Finding the pressure at which La2YAl3O9 (Cmmm) reaches a target lattice parameter b

At which pressure does the lattice parameter b of La2YAl3O9 (Cmmm) come to 15.99 Å, within 0.01 Å? This is determined with PET-OMat-S in UPET 0.3.1. The accessible settings are limited to 0, 3, 6 and 12 GPa.

We start at 0 GPa, which gives 16.02 Å. The value so far is too high. Since pressure usually shortens the lattice parameters, the next setting is 6 GPa, which gives 15.87 Å. The target lies between the results at 0 GPa and 6 GPa, so the next run is at 3 GPa, between them. It gives 15.95 Å. The search ends without a match: 0 GPa and 3 GPa are adjacent settings whose results bracket 15.99 Å, but both lie outside the tolerance. 0 GPa comes closest, at 16.02 Å, and a straight line between the two results meets the target near 1.3 GPa.